Using HSE06+D3 in VASP 6.6.1, we search for the strain along [1-100] under uniaxial stress at which the density of GaSe (P-6m2) equals 5.00 g/cm³ within 0.01 g/cm³. The available settings are limited to -3.6, -2.4, -1.2 and 0 %.

Run 1 at 0 % gives 4.93 g/cm³.
So far the result is too low, and stretching a crystal usually lowers its density. The search therefore moves to -1.2 %, giving 4.97 g/cm³.
A straight line through the last two results meets the target at about -2.1 %, so we run at the nearest available setting, -2.4 %, and get 5.00 g/cm³.
That lies within tolerance of the target of 5.00 g/cm³. The search ends after three runs.